The question was which of these 9 crystals that contain gallium has an effective hole mass of 0.21 mₑ, give or take 0.02 mₑ. I ran the candidates one by one with PBEsol in SIESTA.

These are the minimum direct gaps from earlier calculations, one per candidate.

<table>
<tr><th>candidate</th><th>structure</th><th>minimum direct gap (eV)</th></tr>
<tr><td>GaCuS2</td><td>I-42d</td><td>1.027</td></tr>
<tr><td>ZnGa4CdSe8</td><td>C2</td><td>1.370</td></tr>
<tr><td>Y2ScGaN4</td><td>P2/m</td><td>0.406</td></tr>
<tr><td>NaGaS2</td><td>I-42d</td><td>2.608</td></tr>
<tr><td>GaIn4As2P3</td><td>I-4m2</td><td>0.315</td></tr>
<tr><td>Ga2InN3</td><td>C222_1</td><td>0.865</td></tr>
<tr><td>GaAuSiSe4</td><td>I-4</td><td>1.083</td></tr>
<tr><td>Ga6As5P</td><td>P3m1</td><td>0.551</td></tr>
<tr><td>Sc2Al3GaN6</td><td>Cm</td><td>1.596</td></tr>
</table>

The choice follows a trend seen for crystals that contain gallium: where the minimum direct gap is larger, the effective hole mass is mostly larger too.

First up was GaIn4As2P3. The result was 0.07 mₑ.

That is too low, so I picked a crystal with a larger minimum direct gap: Ga2InN3, at 0.865 eV. It gave 0.25 mₑ.

A linear estimate from the last two results points to a minimum direct gap near 0.743 eV. The closest remaining candidate is Ga6As5P (0.551 eV). The result was 0.09 mₑ.

I stopped the search after three runs. We were aiming at 0.21 mₑ, and the crystal did not turn up. From the results and the search rule, its minimum direct gap should be between 0.551 eV and 0.865 eV. There is no untried candidate in that range. The nearest result was for Ga2InN3, at 0.25 mₑ.